The pressure needed for a chosen Fermi velocity in InBSb2 (P3m1)

The question is at which pressure the Fermi velocity of InBSb2 (P3m1) reaches 7.80 ×10⁵ m/s, within 0.10 ×10⁵ m/s. We answer it with WC calculations in FLEUR MaX-R8.1. Before these calculations, the structures had been relaxed with PBEsol. The available runs are at 0, 1.5, 3, 4.5 and 6 GPa only.

At 1.5 GPa the result is 5.25 ×10⁵ m/s. The value falls short, but one run gives no direction. At 3 GPa we get 5.49 ×10⁵ m/s. Good direction, not there yet. Going further to 6 GPa gives 7.74 ×10⁵ m/s. That is inside the tolerance. No further runs are needed.